The aim of this part of the work was to locate the biaxial strain in the (001) plane for which the band gap of Y2HfO5 (Cmcm) equals 4.525 eV within a tolerance of 0.010 eV. The calculations were carried out with r2SCAN in VASP. Since runs are possible only at -1.2, 0, +1.2 and +2.4 %, the answer is restricted to these values.

The search started from 0 %, which gives a value of 4.737 eV. The result lies above the target. Because one run alone does not indicate the direction of change, we carried out a second calculation at +2.4 %, which yields 4.521 eV. This value lies within the tolerance, so the search was complete after two runs. Interpolation between the existing runs indicates that exactly 4.525 eV corresponds to a setting of about +2.36 %.